Finding the biaxial strain in the (0001) plane at which Y2C (R-3m) has a desired basal-plane product of resistivity and mean free path

This study addressed the biaxial strain in the (0001) plane required for a basal-plane product of resistivity and mean free path of 14.8 ×10⁻¹⁶ Ω m² in Y2C (R-3m), within 0.1 ×10⁻¹⁶ Ω m². The basal-plane product of resistivity and mean free path was calculated with r2SCAN using the unnamed plane-wave code. Only the settings -3, -2, -1 and 0 % were available for the calculations.

The starting point was −1 %, with a result of 16.0 ×10⁻¹⁶ Ω m².

With the value above the target and only one run available, the direction was unknown. A second run at −3 % gave 14.8 ×10⁻¹⁶ Ω m².

The search concluded at −3 %, where the result of 14.8 ×10⁻¹⁶ Ω m² met the target, after two runs.